Looking through crystals of space group R3m for a set value of effective electron mass

Among 15 crystals of space group R3m, we look for one with an effective electron mass of 0.39 mₑ, to within 0.03 mₑ. Each candidate is calculated in turn, with PBEsol in Quantum ESPRESSO. We start from known values. Earlier calculations give the following minimum direct gaps:

```
candidate    minimum direct gap (eV)
YInSeS                          1.71
BaAlInO4                        2.16
Ca2Zn3O5                        1.27
GaAsO3                          3.37
AlGa4P5                         1.73
LiAlTe2                         0.35
Cd2Pb3Te2S3                     0.79
Hf4NiPt3Ge4                     1.31
ZnAlPS                          1.97
Mg2Zn3Se2S3                     1.82
YAsO3                           4.44
Ga5As4P                         0.62
AlCuAsCl                        0.97
Zn3CdSeS3                       1.42
CaMgSO                          2.12
```

Among crystals of space group R3m, a larger minimum direct gap mostly goes with a larger effective electron mass, according to earlier results. That helps us pick the next candidate. The first candidate is Ga5As4P, and its effective electron mass comes out as 0.04 mₑ. Since the result is below the target, we pick Mg2Zn3Se2S3, with a larger minimum direct gap of 1.82 eV. Result: 0.17 mₑ. Drawing a straight line through the two latest results, we expect the target near a minimum direct gap of 3.85 eV. We take GaAsO3 (3.37 eV) and get 0.36 mₑ. This is the crystal we were looking for, found after three runs.